The aim is a uniaxial stress of -1.184 GPa for LiZnAs (half-Heusler), within 0.200 GPa. The strain along [110] under uniaxial stress required is searched for with PBEsol in Quantum ESPRESSO 7.5. Calculations are available for -2, -1, +1 and +2 % only.

The search is started at +1 %, which gives 1.076 GPa. It is known that more stretching needs more tensile stress. As the current value is too high, -2 % is run next and gives -2.288 GPa. A linear estimate from the last two runs places the target at about -1.0 %, so the nearest available setting, -1 %, is used. It gives -1.113 GPa. The target of -1.184 GPa is met within the tolerance, and the search is stopped.

The table below gives every run in the order performed.

| strain (%) | uniaxial stress (GPa) |
|---|---|
| 1 | 1.076 |
| -2 | -2.288 |
| -1 | -1.113 |